# Searching among crystals of two elements for a target Debye temperature

Using UPET 0.3.1 with PET-OMAD-S, we calculate the Debye temperature of one candidate at a time until one of the 9 crystals of two elements comes within 20.00 K of 184.34 K. The following table gives the mean nearest-neighbour distance for each candidate, as obtained in earlier calculations.

\begin{tabular}{lrr}
\hline
candidate & structure & mean nearest-neighbour distance (Å) \\
\hline
InAs & Pa-3 & 2.6252 \\
NaZn2 & P6/mmm & 2.7445 \\
V2Ga & I4/mmm & 2.5526 \\
SiP2 & Pa-3 & 2.2321 \\
SrSi2 & P4\_132 & 2.6611 \\
TiS & WC type & 2.4481 \\
SnTe & R3m & 3.1399 \\
NiCu & R-3m & 2.4684 \\
Ca2Sb & I4/mmm & 3.1712 \\
\hline
\end{tabular}

For crystals of two elements, earlier results give a useful rule: the mean nearest-neighbour distance and the Debye temperature mostly move in opposite directions, so a larger mean nearest-neighbour distance points to a lower Debye temperature. We let this guide the search. We begin with SrSi2, which gives 348.00 K. Since we are above the target, we move to a larger mean nearest-neighbour distance. The candidate is SnTe (3.1399 Å), and it gives 191.46 K. This result agrees with 184.34 K within the tolerance, and the search ends with this crystal after two runs.